Searching among crystals that contain magnesium for a prescribed band gap

Calculations with PBEsol in Quantum ESPRESSO are performed on one candidate at a time to find which of 11 crystals that contain magnesium has a band gap of 2.55 eV, within 0.10 eV. The mean nearest-neighbour distance of each candidate, known from earlier calculations, is listed in the following table.

```
candidate	structure	mean nearest-neighbour distance (Å)
SrMgTi2O6	I4mm	1.93
Mg3Cu5	C222	2.60
MgBe3O4	Pm	1.67
MgZn2P2	P-3m1	2.46
MgZnO2	I-42d	1.97
MgAlHC	P4/mmm	2.14
MgBr2	P6_3/mmc	2.58
MgCd2Te3	P6_3mc	2.80
Mg2GeSnO6	C2/m	1.99
Mg2CdAg	Heusler	2.90
MgIn2S4	spinel	2.51
```

Earlier results for crystals that contain magnesium show that those with a larger mean nearest-neighbour distance mostly have a smaller band gap. This trend was used to guide the choice of candidates. The search is begun with Mg2GeSnO6, giving 2.31 eV. To raise the result, a crystal with a smaller mean nearest-neighbour distance is selected: SrMgTi2O6 (1.93 Å). Its calculation yields 2.53 eV. This crystal is therefore the one that was sought, and the search was concluded after two runs.